## Screening crystals of space group Pmm2 for a given density

Among 12 crystals of space group Pmm2, one with a density of 4.19 g/cm³, within 0.20 g/cm³, is sought. Calculations use PBE+D3(BJ) in VASP, for one candidate at a time.

For all candidates, the mean atomic mass is known in advance. It is given below.

| candidate | mean atomic mass (u) |
|---|---|
| TiVW2S8 | 60 |
| Cu3AsP | 59 |
| NbWSeS3 | 75 |
| B8AsPN6 | 17 |
| ReW3Se8 | 114 |
| Al2GaInN4 | 37 |
| TaW3Se8 | 114 |
| ZrTiI2N2 | 70 |
| HfTiGe2O8 | 42 |
| HfVW2S8 | 71 |
| Al2In3B3N8 | 34 |
| CdHg3I5Br3 | 132 |

Earlier work on crystals of space group Pmm2 shows a trend. A higher mean atomic mass mostly comes with a higher density. The next candidate is chosen with this in mind. The search begins with TiVW2S8, which gives a density of 5.76 g/cm³. This is too high. So a crystal with a lower mean atomic mass is next: Al2In3B3N8, with a mean atomic mass of 34 u. It gives 4.25 g/cm³. This meets the target of 4.19 g/cm³, so the search ends here.